## Finding a crystal with a given band gap among crystals of space group R32

Among 13 crystals of space group R32, we look for a band gap of 2.153 eV with a tolerance of 0.200 eV. The band gap of each candidate is calculated with optB86b-vdW in VASP, one at a time. Before these calculations, the structures had been relaxed with PBE, which is a different method. The following table shows each candidate with its known mean atomic mass.

| candidate | mean atomic mass (u) |
|---|---|
| Zr3Mo3Bi2 | 122.44 |
| GeO2 | 34.88 |
| LuAlO3 | 49.99 |
| BaAl2PbO6 | 49.45 |
| ScAlO3 | 23.99 |
| Zr3W3Bi2 | 155.39 |
| LaYAl2O6 | 37.78 |
| AlBiO3 | 56.79 |
| BaHfAl2O6 | 46.58 |
| BaTiAl2O6 | 33.52 |
| SnO2 | 50.24 |
| AlInO3 | 37.96 |
| YAlO3 | 32.78 |

To decide which candidate to try, we use what is known about crystals of space group R32. Earlier results show that those with a higher mean atomic mass mostly have a smaller band gap.

1. The first calculation is for Zr3Mo3Bi2 and gives 0.000 eV.
2. Too low. Following the rule of thumb, we pick AlBiO3, with a lower mean atomic mass of 56.79 u. The result is 1.301 eV.
3. This is too low, so the next candidate should have a lower mean atomic mass. We take LaYAl2O6, whose mean atomic mass is 37.78 u. It gives 4.550 eV.
4. Linear estimate from the last two results: mean atomic mass about 51.80 u. The nearest remaining candidate, SnO2 at 50.24 u, gives 2.029 eV.

The result lies within the tolerance around the target, which makes this crystal the answer to the search.